The task is to find which of 9 crystals with the rock-salt structure that contain selenium has a mean nearest-neighbour distance of 2.848 Å, within 0.020 Å. The mean nearest-neighbour distance is calculated for one candidate at a time with revTPSS in VASP 6.6.1. The mean atomic mass of each candidate is already known and is listed below.

```
candidate  mean atomic mass (u)
NiSe                       68.8
CdSe                       95.7
MgSe                       51.6
SnSe                       98.8
GeSe                       75.8
CaSe                       59.5
PbSe                      143.1
CuSe                       71.3
BaSe                      108.2
```

In earlier results for crystals with the rock-salt structure that contain selenium, mean atomic mass and mean nearest-neighbour distance mostly increase together. Candidates are chosen accordingly. The first candidate is SnSe. Its mean nearest-neighbour distance comes out as 2.995 Å. The result exceeds the target. The next candidate has a lower mean atomic mass: GeSe (75.8 u), which gives 2.758 Å. Below target. Next is CdSe, with a higher mean atomic mass (95.7 u). Result: 2.838 Å. This is the required crystal. The search is complete after three runs.